**A search over biaxial strain in the (0001) plane for the wanted density of PdSb (NiAs type)**

Which biaxial strain in the (0001) plane brings the density of PdSb (NiAs type) to 9.285 g/cm³? We accept anything within 0.010 g/cm³. To find out, we run LDA in SIESTA. The catch is that runs exist for 0, +1, +2 and +3 % and for nothing in between.

The first run is at 0 %. It gives 9.458 g/cm³. The value came out too high. What we know is that stretching a crystal usually lowers its density. So +2 % is the sensible next step. It gives 9.285 g/cm³. This meets the target 9.285 g/cm³ within the tolerance. No more runs are needed.